My goal was a minimum direct gap of 5.58 eV for Li2SiO3 (Cmc2_1), within 0.01 eV, by adjusting the biaxial strain in the (001) plane. I did the calculations in Quantum ESPRESSO at the PBEsol level. Any run I do has to be at one of -3.6, -2.4, -1.2 and 0 %, as no other settings are possible.

I began with 0 %, which gave 5.50 eV.

The value from my first run was too low, and that run had used the last setting available in that direction. That left one side only, so I tried -1.2 % and got 5.54 eV.

A linear estimate from the two latest runs gives about -2.4 %. The nearest available setting is -2.4 %, and there the result was 5.58 eV.

That falls within the tolerance, so I did not need further runs. It took three runs in all.